### Worked solution: matching the minimum optical phonon frequency of SnO2 (rutile) by choice of biaxial strain in the (110) plane

I search for the biaxial strain in the (110) plane at which the minimum optical phonon frequency of SnO2 (rutile) comes to 95.9 cm⁻¹, accepting a deviation of 3.0 cm⁻¹. Each run is a PBE calculation in VASP. I can only carry out calculations at -2.4, -1.2, 0, +1.2 and +2.4 % and at no other setting.

A first run at 0 % yields 110.2 cm⁻¹.

The value is above the target. To learn which direction lowers it, I run a second point at -2.4 % and get 72.4 cm⁻¹.

The straight line through the last two runs crosses the target at about -0.9 %. I therefore calculate at -1.2 %, the nearest setting, which yields 95.8 cm⁻¹.

With 95.8 cm⁻¹ at -1.2 %, the target of 95.9 cm⁻¹ is reached, after three runs in total.